# Density of AlInFe2Co4 (R-3m) as a function of biaxial strain in the (0001) plane

The question addressed here is at which biaxial strain in the (0001) plane the density of AlInFe2Co4 (R-3m) comes to 8.09 g/cm³ within 0.02 g/cm³. Calculations with PBEsol in VASP 6.6.1 provide the answer. Runs can be carried out at 0, +1.2, +2.4 and +3.6 %, and at no other setting.

The search begins at 0 %, where the result is 8.51 g/cm³. It is known that stretching a crystal usually lowers its density. As the result so far is too high, the search moves to +1.2 %, where the value is 8.37 g/cm³. The last two runs, joined by a straight line, point to roughly +3.6 %. At +3.6 %, the closest setting that can be used, the result is 8.09 g/cm³. This value lies within the tolerance of the target, so the search stops here.